### A target work function and where to find it among films with (100) faces

Among 12 films with (100) faces, one is sought whose work function is 4.32 eV within 0.05 eV. Calculations with PBE in GPAW 26.7.0 are run on one candidate after another.

From earlier calculations, we already know the mean nearest-neighbour distance of every candidate. The table lists them.

| candidate | crystal structure | film | mean nearest-neighbour distance (Å) |
|---|---|---|---|
| CoB(100) | – | 8 Å, Co at the surface | 1.9271 |
| TiTaSiGe(100) | Pmn2_1 | 3.5 Å | 2.5714 |
| TiGa3(100) | I4/mmm | 7.6 Å | 2.7119 |
| Zn3Ge(100) | I4/mmm | 8.1 Å | 2.5733 |
| Pd2SiGe(100) | Pmma | 9.8 Å | 2.4914 |
| TiVGe2(100) | Immm | 5.3 Å | 2.5926 |
| TiCu(100) | P4/nmm | 9.4 Å | 2.5811 |
| KZn2Ga2(100) | P4/nmm | 4.4 Å | 2.7158 |
| Si2PbC3(100) | Imm2 | 4.9 Å | 1.8345 |
| PdSi(100) | Pnma | 8.4 Å | 2.4315 |
| VReSi4(100) | C2/m | 15.4 Å | 2.5365 |
| CuS2(100) | Pnnm | 4.7 Å | 2.1303 |

Among films with (100) faces, a larger mean nearest-neighbour distance has mostly gone with a smaller work function in earlier results. That guides the choice here.

First up is Si2PbC3(100), with a work function of 4.54 eV. The result is too high. We move to CoB(100), whose mean nearest-neighbour distance is larger at 1.9271 Å, and get 4.35 eV. With 4.35 eV, CoB(100) is close enough to 4.32 eV. The search took two runs.